Finding the share of C replaced by B that gives Hf2Nb4C5 (C2) a set formation energy

Using PBE in VASP 6.6.1, we searched for the share of C replaced by B giving a formation energy of -0.698 eV/atom for Hf2Nb4C5 (C2), to within 0.010 eV/atom. The available runs covered 0, 40, 60, 80 and 100 % and no other settings.

The first run, at 80 %, gave -0.589 eV/atom. Too high, with no direction known from one run: the next run was at 40 % and gave -0.705 eV/atom. It was within the tolerance, so the search stopped there.